### Searching films that contain bromine for a chosen ionisation energy

Here is our question. Which of 11 films that contain bromine has an ionisation energy of 6.311 eV, within 0.060 eV? We calculate the ionisation energy for one candidate at a time, using PBE in SIESTA 5.4.2. The structures used here were not relaxed with the same method. They were relaxed beforehand with PBEsol.

Earlier calculations give the band gap of each candidate. The table below lists these values.

```
candidate	crystal structure	film	band gap (eV)
YTlBr4(010)	Cmmm	15.7 Å	2.77
Cs3Rb3IBr2Cl3(010)	Cmm2	8.7 Å	4.22
CsVBr3(11-20)	P6_3/mmc	7.5 Å	0.64
Li3Cu2Br5(001)	–	14 Å, Cu at the surface	1.20
Na2Li3Br5(001)	–	14 Å, Na at the surface	5.18
LiBr(001)	–	14 Å, Li at the surface	5.31
Li3Ag2Br5(001)	–	14 Å, Ag at the surface	1.42
Ti2SnBrN3(110)	P4/mmm	4.3 Å	0.38
Si3Br(111)	–	9 Å, H-capped, Br at the surface	0.87
MnSbS2Br(010)	C2/m	3.8 Å	1.14
K5Br2Cl3(100)	Immm	4.5 Å	4.92
```

The band gap is a good guide here. For films that contain bromine, earlier results show that a larger band gap mostly means a higher ionisation energy. We choose candidates with this in mind.

The search starts at Si3Br(111). There the ionisation energy is 5.048 eV. The target is higher than this. We move to a crystal with a larger band gap. That is YTlBr4(010), at 2.77 eV. The result is 6.279 eV. This crystal fits. The search is over.